Calculations with PBE in VASP are used to locate the pressure at which Ba2Hf2SO5 (Pmmm) has a volume per atom of 15.48 Å³, within 0.06 Å³. Calculations are available only at 0, 3, 6, 9 and 12 GPa.

A first calculation at 0 GPa yields 16.71 Å³. It is known that pressure lowers the volume per atom. Given a result that is too high, the search continued with 6 GPa, which gave 16.01 Å³. This moved toward the target without reaching it. Continuing in the same direction to 12 GPa gives 15.45 Å³. This lies within the tolerance, and the search ends after three runs.